## Finding the biaxial strain in the (0001) plane that gives LiRh (WC type) a target maximum zone-centre phonon frequency without LO shift

Using PBEsol as run in GPAW, calculations are performed for LiRh (WC type) at several values of the biaxial strain in the (0001) plane until its maximum zone-centre phonon frequency without LO shift lies within 0.50 cm⁻¹ of 444.61 cm⁻¹. For this question, the available settings are -3, -2, -1 and 0 %. Runs at any setting in between cannot be made.

The first calculation, at 0 %, gives 433.92 cm⁻¹. With the first run at an extreme setting and its value too low, all remaining choices lay on one side. Of these, -2 % was taken next. Its result was 441.28 cm⁻¹.

A linear estimate from the last two points puts the target at roughly -2.9 %. The next run is therefore made at -3 %, the nearest available setting, and gives 444.61 cm⁻¹. With this result the target of 444.61 cm⁻¹ is met within the tolerance, and the search ends.

The table below lists all of the runs described above, in the order in which they were carried out.

```
strain (%)  max. phonon at Γ, no LO shift (cm⁻¹)
0                                         433.92
-2                                        441.28
-3                                        444.61
```